### Tuning the density of TiO2 (Pbca) by biaxial strain in the (001) plane

The question for this entry: at which biaxial strain in the (001) plane does the density of TiO2 (Pbca) reach 4.040 g/cm³, within 0.007 g/cm³? We answer it with MACE-MPA-0 calculations in MACE 0.3.16. The setup allows runs at -1.2, 0, +1.2 and +2.4 % and at nothing in between.

A first calculation at 0 % yields 3.991 g/cm³. Our last value was too low, and since stretching a crystal usually lowers its density, we know where to look next. The run at −1.2 % gives 4.040 g/cm³. Target reached: −1.2 % gives 4.040 g/cm³, close enough to 4.040 g/cm³.